Search among crystals of three elements for a target band gap

Target: a band gap of 3.068 eV (within 0.100 eV) among 10 crystals of three elements. Candidates are calculated one at a time with PBE+D3(BJ) using SIESTA 5.4.2.

Known formation energy of the candidates, from earlier calculations:

| candidate | formation energy (eV/atom) |
|---|---|
| ZnHg5S6 (Pm) | -0.434 |
| Cs2CdCl4 (I4/mmm) | -1.969 |
| B3P2N (Imm2) | -0.518 |
| AlGaO3 (R32) | -2.481 |
| GaInSe2 (P-6m2) | -0.527 |
| Mg3As2O8 (P2_1/c) | -1.913 |
| Sn3Se5S (R3) | -0.428 |
| LiGaF4 (R-3m) | -2.817 |
| RbK5I6 (C2/m) | -1.919 |
| LiGaCl4 (C2/m) | -1.509 |

In earlier results for crystals of three elements, those whose formation energy is higher mostly have a smaller band gap. The selection follows this rule, restricted to crystals of three elements.

Starting with ZnHg5S6, the calculated band gap is 0.000 eV. Below target, so a lower formation energy is needed. Cs2CdCl4, at -1.969 eV/atom, gives 3.272 eV. A linear estimate through the last two points gives a formation energy of about -1.873 eV/atom, so Mg3As2O8, at -1.913 eV/atom, is next. It yields 3.462 eV. Mg3As2O8 goes against the expected trend and lands further from the target. The formation energy alone does not decide, and the search goes on. The next candidate, LiGaCl4, has a higher formation energy of -1.509 eV/atom and gives 3.046 eV. With this result the crystal meets the target of 3.068 eV, after four runs in all.